For Nb (bcc), we vary the biaxial strain in the (111) plane until the volume per atom matches 17.388 Å³ to within 0.010 Å³, calculated with PBEsol in the unnamed plane-wave code. Runs can be carried out only at -2.4, -1.2, 0, +1.2 and +2.4 %, with no intermediate settings.

At 0 %, the initial calculation yields 17.483 Å³. The value obtained so far is too high. It is known that stretching a crystal usually gives it more volume, so the search moves to −1.2 % and obtains 17.424 Å³.

A straight line through the last two runs reaches the target at about −1.9 %. The nearest available setting, −2.4 %, gives 17.386 Å³. This value falls inside the tolerance, which concludes the search.